**Adjusting the density of Nb2AsP (Cm) by strain along [100] under uniaxial stress**

At which strain along [100] under uniaxial stress does Nb2AsP (Cm) have a density of 7.17 g/cm³, within 0.01 g/cm³? Calculations with PBE in VASP provide the answer. The calculations can only be run at the following settings: -1.6, -0.8, 0, +0.8 and +1.6 %.

The first run, at -1.6 %, gives 7.25 g/cm³. Our current result is too high. We know from physics that stretching a crystal usually lowers its density. This points to 0 % as the next setting, and the calculation gives 7.20 g/cm³.

A linear estimate based on the last two runs places the target at roughly +0.96 %. At +0.8 %, the closest setting we can use, the result is 7.17 g/cm³. The result therefore meets the target of 7.17 g/cm³ within the tolerance, and we end the search.